Among 11 crystals that contain indium, one with a minimum direct gap of 2.697 eV within 0.100 eV is sought. Candidates are calculated one after another using HSE06 in VASP. All structures had been relaxed with PBE prior to the calculations reported here. The mean atomic mass of each candidate is already known and is listed below.

```
candidate	mean atomic mass (u)
GaInB2N4 (P-42m)	32.77
GaIn3As2P2 (P-4m2)	78.25
Sc2Ga3InN6 (P3m1)	41.50
Sc2AlInN4 (Cm)	35.97
LaGaIn2O6 (R3)	53.43
ScInBN3 (P-3m1)	35.43
AlIn3Sb4 (R3m)	107.31
YSc2InN4 (I-4m2)	43.71
ScGa2InN4 (Pm)	44.41
Al2GaIn2Sb5 (Imm2)	96.21
In8Te6SeS (Cmm2)	112.20
```

For crystals that contain indium, previous results show a smaller minimum direct gap in most cases where the mean atomic mass is higher. This relation directs the search. For the first candidate, ScGa2InN4, the calculation gives 2.561 eV. This is too low, so a crystal with a lower mean atomic mass is taken next: Sc2Ga3InN6, whose mean atomic mass is 41.50 u. It gives 2.105 eV. Against the expected trend, Sc2Ga3InN6 gives a result further from the target. The mean atomic mass is evidently not the only factor, and the search goes on. Since the result is too low, GaInB2N4 is chosen next for its lower mean atomic mass (32.77 u). Its calculation yields 3.063 eV. A linear estimate from the last two results puts the target near a mean atomic mass of 36.11 u. The nearest remaining candidate is Sc2AlInN4, at 35.97 u, which yields 2.704 eV. This crystal is therefore the one sought, and the search ends.